### Crystals that contain oxygen: search by density

Among 11 crystals that contain oxygen, we look for a density of 2.815 g/cm³, within 0.200 g/cm³. One candidate at a time, PBEsol calculations in VASP give the density.

We start from the mean atomic mass, already known for all candidates:

| candidate | mean atomic mass (u) |
|---|---|
| LaYAu2O4 (P-6m2) | 85.7 |
| Al2O3 (P-4m2) | 20.4 |
| Rb2S3N2O3 (Pm) | 34.3 |
| NbNO5 (P4/nmm) | 26.7 |
| Ba3HfSn2O9 (Cmmm) | 64.8 |
| MgZnCd2O4 (Pm) | 47.3 |
| TiSi2GeO8 (P-1) | 25.4 |
| NaHO (P2_1/m) | 13.3 |
| Ba2HfPbO6 (P4/mmm) | 75.6 |
| Mg3CdO4 (C2/m) | 31.2 |
| LaLuScAlO6 (R3) | 48.2 |

For crystals that contain oxygen, earlier results link a higher mean atomic mass to a higher density in most cases, and we pick candidates accordingly. For LaYAu2O4, the first candidate, we get 8.095 g/cm³. This is too high, so we move to a crystal with a lower mean atomic mass: Mg3CdO4, with 31.2 u. It gives 5.004 g/cm³. We need a lower result, so we take NaHO, with a lower mean atomic mass of 13.3 u. The calculation gives 2.140 g/cm³. From the last two points, a straight line gave about 17.5 u for the mean atomic mass at the target. Al2O3, with 20.4 u, was nearest among those left and gave 3.312 g/cm³. No untried candidate lies in the range the search now points to. The results and the search rule call for a mean atomic mass between 13.3 u and 20.4 u. The closest we get is 3.312 g/cm³, for Al2O3, so the search ends without a match.